Among 9 crystals of two elements, I look for one with a maximum zone-centre phonon frequency without LO shift of 1119.6 cm⁻¹, within 10.0 cm⁻¹, calculating one candidate at a time with PW91 in GPAW.

The table below lists the bulk modulus of each candidate from earlier calculations.

```
candidate           bulk modulus (GPa)
CdSe (wurtzite)                   45.9
CdO (zinc blende)                 95.5
GaSb (zinc blende)                46.0
InN (wurtzite)                   125.4
GaP (zinc blende)                 79.3
BN (wurtzite)                    375.1
NiSi2 (fluorite)                 142.5
ZnO (zinc blende)                132.4
CdTe (wurtzite)                   36.2
```

I let earlier results for crystals of two elements guide the choice. In those, the maximum zone-centre phonon frequency without LO shift is mostly higher where the bulk modulus is higher. The first candidate is CdO, with a maximum zone-centre phonon frequency without LO shift of 316.2 cm⁻¹. The value is too low. Next is BN, with a higher bulk modulus of 375.1 GPa, and it gives 1115.8 cm⁻¹. The search ends with BN at 1115.8 cm⁻¹, after two runs.